Calculations with PBE in FLEUR are used to find which of 8 crystals that contain magnesium has a band gap of 3.5 eV, within 0.1 eV. They are made for one candidate at a time. The geometry of each crystal comes from an earlier relaxation with PBEsol, which is a different method from the one used here.

The table below gives the mean atomic mass of each candidate, which is known beforehand.

\begin{tabular}{lrr}
\hline
candidate & structure & mean atomic mass (u) \\
\hline
MgZnPt & Imma & 94.9 \\
MgO & wurtzite & 20.2 \\
MgScGaC2 & P-4m2 & 32.6 \\
Mg2TiSnO6 & P4/mmm & 31.1 \\
MgTlGe & P6\_3mc & 100.4 \\
BaCaMg4As4 & P2/m & 57.4 \\
Mg2Zr & cubic Laves & 46.6 \\
CaMg2BiP & P3m1 & 65.7 \\
\hline
\end{tabular}

Within crystals that contain magnesium, earlier results show a higher mean atomic mass mostly paired with a smaller band gap, and this is what guides the choice here.

First we calculate BaCaMg4As4, which gives 1.1 eV. To bring the value up, we move to a lower mean atomic mass and take MgO, at 20.2 u. The calculation gives 3.5 eV. The result meets the target of 3.5 eV within the tolerance, and this crystal is the one sought.